The aim is to identify which of 12 crystals of four elements has a maximum zone-centre phonon frequency without LO shift of 727 cm⁻¹, within 20 cm⁻¹. The maximum zone-centre phonon frequency without LO shift is calculated for one candidate at a time with PET-OMat-S+D3(BJ) in UPET 0.3.1. The volume per atom of each candidate is known from earlier calculations and is listed below.

| candidate | structure | volume per atom (Å³) |
|---|---|---|
| GaSb3Te4Se2 | Pm | 28.1 |
| Mn2Cd4Te3Se3 | Pm | 30.1 |
| Bi3SbTe5Se | Cm | 32.4 |
| ZnIn4CdSe8 | C2 | 27.6 |
| Sr2VGaO6 | Fm-3m | 11.6 |
| ScInTeSe2 | R3m | 25.9 |
| AlGa5As2P4 | Cm | 21.0 |
| W4TeSe6S | Cm | 20.3 |
| BeCd5SeS5 | Cm | 23.5 |
| ZrHf3SeS7 | Cm | 22.0 |
| K3Cr2CuO8 | P-3m1 | 14.6 |
| Al2GaSbP2 | I-4m2 | 22.9 |

The choice of candidates is guided by earlier results for crystals of four elements, in which a larger volume per atom mostly goes with a lower maximum zone-centre phonon frequency without LO shift. The search begins with ZnIn4CdSe8, giving 219 cm⁻¹. As the last result is too low, K3Cr2CuO8, with a smaller volume per atom (14.6 Å³), was calculated next and gave 953 cm⁻¹. A linear estimate from the last two points places the target near a volume per atom of 18.6 Å³. The closest remaining candidate is W4TeSe6S, at 20.3 Å³, which yielded 390 cm⁻¹. After three runs, the search was concluded. According to the guiding rule and the values computed so far, a suitable crystal would be expected to have a volume per atom in the range from 14.6 Å³ to 20.3 Å³. None of the remaining candidates lies in this range. Of the crystals examined, K3Cr2CuO8 came closest, with 953 cm⁻¹.